There are 11 sheets that contain chlorine to choose from. The aim is an ionisation energy of 6.688 eV, within 0.070 eV. Candidates are calculated one after the other with rev-vdW-DF2 in VASP 6.6.1. Earlier calculations give the band gap for every candidate. The following table lists them.

| candidate | form | band gap (eV) |
|---|---|---|
| ZrNCl | single layer | 1.9 |
| BiClO | single layer | 2.8 |
| MnGeCl6 | 2 layers | 0.8 |
| TiNiCl6 | single layer | 1.2 |
| MnNi2Cl6 | 2 layers | 0.5 |
| AlCl3 | single layer | 5.5 |
| NiCl2O8 | single layer | 1.5 |
| NiCl2 | 3 layers | 0.9 |
| MgCl2 | 4 layers | 5.5 |
| AgBiCl2O | single layer | 0.9 |
| ZnCl2 | single layer | 4.4 |

The choice is guided by a trend. For sheets that contain chlorine, those with a larger band gap mostly show a higher ionisation energy.

1. A first calculation, for AlCl3, gives an ionisation energy of 8.052 eV.
2. Too high. We move to a smaller band gap and select BiClO, with 2.8 eV. There the value is 7.632 eV.
3. The value is too high. A smaller band gap is called for, so NiCl2 comes next (0.9 eV). The result is 6.639 eV.

With this result the target is met. The search ends here.